Here is a search problem. Which of these 14 crystals of space group Pmc2_1 has a maximum zone-centre phonon frequency without LO shift of 223.0 cm⁻¹ to within 20.0 cm⁻¹? We answer it with the unnamed code at the PBEsol level, one candidate after another. From earlier calculations we already know the volume per atom of every candidate:

<table>
<tr><th>candidate</th><th>volume per atom (Å³)</th></tr>
<tr><td>ZrTiSi2</td><td>16.00</td></tr>
<tr><td>GaInSbAs</td><td>28.28</td></tr>
<tr><td>AlInP2</td><td>22.73</td></tr>
<tr><td>In2PN</td><td>19.93</td></tr>
<tr><td>K2SrCdSb2</td><td>32.70</td></tr>
<tr><td>MgZnTe2</td><td>30.61</td></tr>
<tr><td>CdPbTe2</td><td>38.30</td></tr>
<tr><td>VCo2WSi2</td><td>11.97</td></tr>
<tr><td>GaInAsP</td><td>23.91</td></tr>
<tr><td>NiIrSi2</td><td>12.98</td></tr>
<tr><td>MgZnO2</td><td>11.83</td></tr>
<tr><td>WMoN2</td><td>9.90</td></tr>
<tr><td>PtIrSiGe</td><td>15.11</td></tr>
<tr><td>PtIrSi2</td><td>14.48</td></tr>
</table>

For crystals of space group Pmc2_1, earlier results show the volume per atom and the maximum zone-centre phonon frequency without LO shift mostly moving in opposite directions, so a larger volume per atom suggests a lower maximum zone-centre phonon frequency without LO shift. That guides our choice. First up is NiIrSi2, with a result of 437.3 cm⁻¹. That's above the target. Next is GaInSbAs, whose volume per atom is larger at 28.28 Å³, and it gives 226.2 cm⁻¹. This crystal meets the target, and we have found it after two runs.